Searching crystals of space group P4/nmm for a given elastic constant C13

We seek, among 11 crystals of space group P4/nmm, a crystal whose elastic constant C13 is 78.0 GPa, to within 5.0 GPa. Candidates are calculated one after another with PBE in the unnamed plane-wave code.

For each candidate, the formation energy is already known from previous calculations. The table below shows these values.

| candidate | formation energy (eV/atom) |
|---|---|
| NbCr2WN2 | -0.4502 |
| HfTaN | -0.7126 |
| TaNbN | -0.6875 |
| NaLaSO | -2.3022 |
| LaZnSbO | -1.7448 |
| LaHS | -1.5645 |
| WSiAs | -0.0688 |
| ScInN2 | -0.7479 |
| LaMgBiSb | -0.7053 |
| WO3 | -2.1656 |
| YInN2 | -0.6887 |

For crystals of space group P4/nmm, previous results link the two properties. A higher formation energy usually comes with a higher elastic constant C13. This guides the choice.

1. We begin with WSiAs, which gives 121.3 GPa.
2. Too high a result points to a crystal with a lower formation energy. The choice is TaNbN, with -0.6875 eV/atom. It yields 182.5 GPa.
3. With TaNbN, the search moves away from the target. The formation energy clearly does not account for everything. We proceed nonetheless. The next candidate, WO3, has a lower formation energy of -2.1656 eV/atom, since the last result was too high. It gives 78.1 GPa.

With 78.1 GPa, WO3 lies within the tolerance. The search ends after three runs.